Calculations with PBE+D3(BJ) in the unnamed code, made one candidate at a time, are used to find which of 16 crystals that contain zirconium reaches a shear modulus of 19.8 GPa, within 0.4 GPa.

Previous calculations supply the formation energy of all the candidates, gathered in the table below.

\begin{tabular}{lrr}
\hline
candidate & structure & formation energy (eV/atom) \\
\hline
Zr3Se5S & Cm & -1.399 \\
ZrSn3S8 & P-3m1 & -0.772 \\
ZrTe2 & Pa-3 & -0.592 \\
Zr3PtSe8 & P-3m1 & -1.018 \\
ZrWTe2S2 & P-6m2 & -0.792 \\
ZrMoS4 & P-6m2 & -1.161 \\
Zr2CS2 & I4/mmm & -0.912 \\
ZrHf2Se6 & P-3m1 & -1.333 \\
ZrNb2SnS8 & P3m1 & -1.083 \\
Zr3HfP4I4 & P3m1 & -0.947 \\
ZrTiSe2S2 & P-3m1 & -1.390 \\
ZrPtSe2S2 & P2/m & -0.881 \\
ZrSe2 & CdI2 type & -1.345 \\
ZrPtS4 & P-1 & -1.006 \\
ZrTiSe4 & P-3m1 & -1.212 \\
Zr3Se4S2 & C2/m & -1.454 \\
\hline
\end{tabular}

The choice is guided by what earlier results show for crystals that contain zirconium: those with a higher formation energy mostly have a lower shear modulus.

For Zr3PtSe8, the first crystal calculated, the shear modulus is 21.8 GPa. Since the value is above the target, a crystal with a higher formation energy comes next. ZrPtSe2S2, whose formation energy is -0.881 eV/atom, yields 22.4 GPa. Here the rule of thumb fails: the value for ZrPtSe2S2 moves away from the target, so the formation energy cannot be all that matters. The search carries on. To bring the value down, the next choice has a higher formation energy: ZrSn3S8, at -0.772 eV/atom, giving 21.6 GPa. That is too high, so the next candidate should have a higher formation energy: ZrTe2, with -0.592 eV/atom. It gives 20.0 GPa. That settles it: this is the crystal that meets the target of 19.8 GPa.